### Looking for the right maximum zone-centre phonon frequency without LO shift among crystals of space group Cmmm that contain platinum

Out of 14 crystals of space group Cmmm that contain platinum, which one comes to a maximum zone-centre phonon frequency without LO shift of 261.07 cm⁻¹, within 20.00 cm⁻¹? We check the candidates one after another with SevenNet-0 in SevenNet.

Previous calculations provide a starting point: the volume per atom of each candidate, shown here.

| candidate | volume per atom (Å³) |
|---|---|
| TiPt2 | 15.662 |
| Fe2CoNi2Pt3 | 12.863 |
| MnFe2Ni2Pt3 | 12.871 |
| Ni2PtRu3 | 13.254 |
| MnCo2Pt5 | 14.460 |
| PtRhO4 | 11.127 |
| PtRuO4 | 11.082 |
| MnFe7Pt8 | 14.027 |
| Fe2CoPt | 12.515 |
| Fe2Ni2PdPt3 | 13.522 |
| FeNi6Pt | 11.515 |
| FeNi9Pt2 | 11.718 |
| PtIrO4 | 11.171 |
| Fe2Ni2Pt3Rh | 13.281 |

Earlier results for crystals of space group Cmmm that contain platinum offer a useful guide: those with a larger volume per atom mostly have a lower maximum zone-centre phonon frequency without LO shift.

Fe2Ni2PdPt3 goes first, and its maximum zone-centre phonon frequency without LO shift comes out at 201.67 cm⁻¹. The result is below the target, so we turn to a crystal with a smaller volume per atom, namely Ni2PtRu3 (13.254 Å³), which gives 224.94 cm⁻¹. The value lies below the target. A crystal with a smaller volume per atom should help, so MnFe2Ni2Pt3 (12.871 Å³) is next, giving 218.95 cm⁻¹. With MnFe2Ni2Pt3, the value moved away from the target rather than toward it. The volume per atom is a guide, not the whole answer, so we carry on. Since the value falls short, we look for a smaller volume per atom and choose Fe2CoPt, with 12.515 Å³. Its result is 216.33 cm⁻¹. Contrary to the rule of thumb, Fe2CoPt takes us further from the target. The volume per atom is clearly not the whole story, but the search continues. Since the value falls short, we look for a smaller volume per atom and choose FeNi9Pt2, with 11.718 Å³. Its result is 252.04 cm⁻¹. This is the crystal we were looking for.